## Density of states near the Fermi level of WMoSi2Ge2 (C2/m) as a function of thickness of a film with (100) faces

The search determines the thickness of a film with (100) faces at which the density of states near the Fermi level of WMoSi2Ge2 (C2/m) reaches 1.02 states/eV per atom to within 0.03 states/eV per atom, using PBE calculations in GPAW 26.7.0. The runs are restricted to 4, 8.1, 12.1 and 16.2 Å.

At 12.1 Å the result is 0.61 states/eV per atom. This is too low, and the direction is not yet known, so a second run is made at 4 Å, giving 1.04 states/eV per atom. The target of 1.02 states/eV per atom is thus met within the tolerance.